We search 11 crystals of space group P6/mmm for a density of states near the Fermi level of 0.130 states/eV per atom, within 0.020 states/eV per atom. Each candidate is calculated in turn with PBE in CP2K. The geometries come from an earlier relaxation with PBEsol. The mean atomic mass of each candidate is already known. The table lists it.

```
candidate  mean atomic mass (u)
CaZn2                      56.9
TiP2                       36.6
LaTiAl4                    49.1
YRu3Sn2                   104.9
CrAl2                      35.3
CaPd5                      95.4
LaPt5                     185.7
WSi2                       80.0
TaMo2B6                    48.6
TiB2                       23.2
LaNi5                      72.1
```

The choice follows a trend seen in earlier results for crystals of space group P6/mmm. Those with a higher mean atomic mass mostly have a higher density of states near the Fermi level. For TaMo2B6, the first candidate, the density of states near the Fermi level is 0.478 states/eV per atom. This lies above the target. We therefore try TiB2, whose mean atomic mass is lower, at 23.2 u. Its result is 0.126 states/eV per atom. This is the crystal that was sought.